We want a Drude plasma energy of 8.454 eV for Pt (fcc), within 0.001 eV. The setting to change is the biaxial strain in the (001) plane. All runs are PBE calculations in Quantum ESPRESSO 7.5. We can only run the calculation at -3, -1.5, 0, +1.5 and +3 %. No other settings are available.

The first setting is 0 %. It gives 8.510 eV.

This is too high. One run does not show which way to go, so we try -3 %. It gives 8.731 eV.

The result moved further from the target. A run on the other side, at +1.5 %, gives 8.457 eV.

The step helped, but too little. A run further on, at +3 %, gives 8.454 eV.

This meets the target. The search is over after four runs.